Which of 9 crystals of space group P-1 reaches a band gap of 2.689 eV, within 0.060 eV? To answer this, I computed the band gap of one candidate at a time with HSE06@PBE in GPAW. Before these calculations, I had relaxed all structures with r2SCAN. The candidates and their known mean atomic masses are shown in the table below.

```
candidate	mean atomic mass (u)
Rb4GeO4	53.17
NbBiO4	60.98
NbAsO4	38.64
LiHC2O2	10.66
ZrHfSn2O8	52.93
Zn2PHSe5	61.96
Al2SiO5	20.26
SiGe2SnO8	35.00
Na3Y3Se2S4	51.82
```

For crystals of space group P-1, previous results indicate that the band gap is mostly smaller when the mean atomic mass is higher. This guided my selection.

1. I started the search with NbAsO4, whose band gap came out as 3.828 eV.
2. With the result too high, I selected Rb4GeO4, which has a higher mean atomic mass of 53.17 u. It yielded 4.233 eV.
3. With Rb4GeO4, the value went the wrong way, despite the rule of thumb. I conclude that the mean atomic mass is not all that counts, and I continued with the remaining candidates. Since the result is above the target, the next candidate was Zn2PHSe5, with a higher mean atomic mass of 61.96 u. This gave 2.706 eV.

This matches the target of 2.689 eV within the tolerance, so the search ended here after three runs.